Among 16 crystals of space group P2_1/c, we looked for a density of 10.7 g/cm³ to within 0.3 g/cm³, calculating one candidate at a time with SevenNet-l3i5 in SevenNet. For each candidate, the mean atomic mass was known beforehand:

| candidate | mean atomic mass (u) |
|---|---|
| ZnP4 | 38 |
| OsSbS | 115 |
| CoAgP4 | 48 |
| Na2ZnO2 | 29 |
| LaTaO4 | 64 |
| HfSnO4 | 60 |
| Ca3WO6 | 40 |
| TiSe2O6 | 34 |
| SrVN2 | 42 |
| CoAgBi4 | 167 |
| LuYAl2O6 | 41 |
| Gd2LuScO6 | 63 |
| ScTaO4 | 48 |
| RbCOF3 | 28 |
| ZrGeO4 | 38 |
| TiTaO4 | 49 |

Among crystals of space group P2_1/c, a higher mean atomic mass had mostly gone with a higher density in earlier results, and we chose candidates accordingly.

The search began with OsSbS. Its density was 10.0 g/cm³. The result fell short of the target, so we went to CoAgBi4, whose mean atomic mass of 167 u is higher. It gave 10.7 g/cm³. So this was the crystal in question, found after two runs.